**Finding the pressure that gives SrO (rock salt) a chosen mean nearest-neighbour distance**

At which pressure does the mean nearest-neighbour distance of SrO (rock salt) reach 2.5423 Å, within 0.0040 Å? Calculations with PBEsol in SIESTA answer this. The possible settings are 0, 3, 6, 9 and 12 GPa. Values between them were not calculated.

The first run is made at 0 GPa. The result is 2.5680 Å. So far the value was too high. The search moved to 3 GPa because pressure usually brings the atoms closer together. This run gave 2.5425 Å. The value is within the tolerance of the target, so the search stopped.